Among 13 crystals that contain titanium, we look for a minimum direct gap of 0.482 eV, within 0.070 eV, and run PBE+D3(BJ) in GPAW on one candidate at a time. The table below lists the formation energy of every candidate from earlier calculations.

| candidate | structure | formation energy (eV/atom) |
|---|---|---|
| TiSn2S6 | C2/m | −0.79 |
| HfTiAs2Br2 | Pm | −0.88 |
| TiSn4S10 | P-3m1 | −0.71 |
| TiSn4S10 | C2/m | −0.69 |
| HfTiS4 | P3m1 | −1.53 |
| HfTiCl8 | P2 | −1.82 |
| TiSnF8 | Cmmm | −2.83 |
| ZrHfTiS6 | R3 | −1.59 |
| TiBiO3 | R-3 | −2.08 |
| TiCdCl2O2 | Pmm2 | −1.89 |
| TiHgBi2O6 | P4mm | −1.55 |
| HfTiN2Cl2 | P2_1/m | −1.74 |
| ZrTiN2Cl2 | P2/m | −1.76 |

Among crystals that contain titanium, a higher formation energy mostly goes with a smaller minimum direct gap, according to earlier results. The search uses this to pick the next candidate.

Our first calculation, on HfTiN2Cl2, returns 1.102 eV. Since the value lies above the target, we choose a higher formation energy and calculate HfTiS4 (−1.53 eV/atom), which gives 0.479 eV. That matches the target of 0.482 eV, and the search stops after two runs.